**Biaxial strain in the (100) plane and the volume per atom of SiGe7 (Pmm2)**

The question here is at which biaxial strain in the (100) plane the volume per atom of SiGe7 (Pmm2) comes within 0.050 Å³ of 21.905 Å³. I answered it with Tersoff calculations in LAMMPS. The answer has to come from runs at -1, 0, +1 and +2 %, as I cannot run at any other setting.

I started at 0 %, which gives 22.276 Å³.

The current value is too high. From physics, stretching a crystal usually gives it more volume. The next setting is therefore −1 %, and there the value is 21.932 Å³. The result meets the target of 21.905 Å³ within the tolerance, so the search ends after two runs.